Selection of a crystal with a chosen density from crystals that contain manganese

Which of 12 crystals that contain manganese has a density of 5.2 g/cm³, within 0.3 g/cm³? The density is calculated with LDA in the unnamed plane-wave code, one candidate at a time. The candidates and their known mean atomic masses are listed here.

\begin{tabular}{lrr}
\hline
candidate & structure & mean atomic mass (u) \\
\hline
Mn3Ge & P6\_3/mmc & 59.4 \\
Mn3Ge2Pb & P6/mmm & 86.2 \\
MnCo2Si & Heusler & 50.2 \\
MnCoNiW & Fmmm & 89.1 \\
Mn3Pt & P6\_3/mmc & 90.0 \\
MnCo2Sb & Heusler & 73.6 \\
MnFe & CsCl type & 55.4 \\
MnNiS2 & Imma & 44.4 \\
MnO & I-4m2 & 35.5 \\
LaMn2Ge & R-3m & 80.4 \\
MnNiS2 & R-3m & 44.4 \\
MnPt & CsCl type & 125.0 \\
\hline
\end{tabular}

Earlier results for crystals that contain manganese show that those with a higher mean atomic mass mostly have a higher density. This guides the choice.

For the first candidate, Mn3Ge2Pb, the calculated density is 9.4 g/cm³.

To bring the value down, a candidate with a lower mean atomic mass is taken: MnFe, at 55.4 u. The result is 8.9 g/cm³.

The value lies above the target. Next comes MnO, which has a lower mean atomic mass, namely 35.5 u, and gives 5.2 g/cm³.

This crystal is the one sought, and the search ends.